**Searching among crystals of four elements for a target elastic constant C33**

Which of these 11 crystals of four elements has an elastic constant C33 of 42.52 GPa, within 10.00 GPa? To answer that, the candidates were calculated one at a time with MACE-MPA-0+D3(BJ) in MACE.

The table below lists the mean nearest-neighbour distance for each candidate, as known from earlier calculations.

<table>
<tr><th>candidate</th><th>structure</th><th>mean nearest-neighbour distance (Å)</th></tr>
<tr><td>ScBiSO2</td><td>I4mm</td><td>2.33</td></tr>
<tr><td>AlGaIn3As5</td><td>R3m</td><td>2.53</td></tr>
<tr><td>GePbAsP</td><td>R3m</td><td>2.46</td></tr>
<tr><td>YScAlN3</td><td>P3m1</td><td>2.20</td></tr>
<tr><td>MgCu2GeTe4</td><td>I-4</td><td>2.59</td></tr>
<tr><td>Li2SnTeO6</td><td>R3</td><td>1.96</td></tr>
<tr><td>SrCaHf2O6</td><td>P4/mmm</td><td>2.22</td></tr>
<tr><td>MnBi2Te2Se2</td><td>R-3m</td><td>2.85</td></tr>
<tr><td>CsBaBr2Cl</td><td>P4/mmm</td><td>3.31</td></tr>
<tr><td>LuTaSi2O8</td><td>I-4</td><td>1.74</td></tr>
<tr><td>La2TiPbO6</td><td>R-3</td><td>2.11</td></tr>
</table>

For crystals of four elements, earlier results suggest a trend: the mean nearest-neighbour distance and the elastic constant C33 tend to move in opposite directions, so those with a larger mean nearest-neighbour distance mostly have a lower elastic constant C33. This guides which one to pick.

I started with La2TiPbO6, which gives 121.32 GPa. That is too high, so the next candidate should have a larger mean nearest-neighbour distance: ScBiSO2, with a mean nearest-neighbour distance of 2.33 Å. It gives 152.05 GPa. This time the rule of thumb failed: ScBiSO2 ended up further from the target. Clearly there is more to it than the mean nearest-neighbour distance, but the search continues. As the last value lies above the target, MgCu2GeTe4, with a larger mean nearest-neighbour distance of 2.59 Å, follows. It yields 59.48 GPa. This is more than the target, which points toward a larger mean nearest-neighbour distance. MnBi2Te2Se2, with 2.85 Å, gives 62.40 GPa. The result for MnBi2Te2Se2 moved away from the target, against the rule of thumb, so the mean nearest-neighbour distance is not all that counts. The search goes on. As the result exceeds the target, the next candidate has a larger mean nearest-neighbour distance. CsBaBr2Cl (3.31 Å) yields 47.34 GPa. That is close enough to 42.52 GPa, so the search stops with this crystal.